# Locating a chosen band gap within crystals that contain tellurium

To find which of 11 crystals that contain tellurium has a band gap of 1.3 eV within 0.1 eV, I calculated the candidates one by one with PBE0 in VASP. The structures used here are those obtained from an earlier relaxation with PBEsol.

For all candidates, the mean atomic mass is known beforehand. The values are listed below.

| candidate | structure | mean atomic mass (u) |
|---|---|---|
| Pb5TeSe2S2 | Amm2 | 138.57 |
| Li2AlGaTeSe3 | P1 | 59.39 |
| GaCuTe2 | I-42d | 97.12 |
| Zn4TeSeS2 | P3m1 | 66.53 |
| MgCd2TeS2 | P3m1 | 73.47 |
| Li2Te | antifluorite | 47.16 |
| Li3BiTe3 | R3c | 87.51 |
| Zn2CdTeSe2 | P3m1 | 88.12 |
| Li4TeO5 | P-1 | 23.54 |
| Li2AlGaTe4 | Pc | 77.62 |
| ZnTe | wurtzite | 96.49 |

Among crystals that contain tellurium, a higher mean atomic mass has mostly gone with a smaller band gap in earlier results, and I chose candidates accordingly.

For the first candidate, ZnTe, the calculation gives 3.0 eV. Since the result exceeds the target, the next candidate has a higher mean atomic mass. I took Pb5TeSe2S2 (138.57 u) and obtained 1.3 eV. With this result, the crystal meets the target value 1.3 eV, and no further candidates were needed.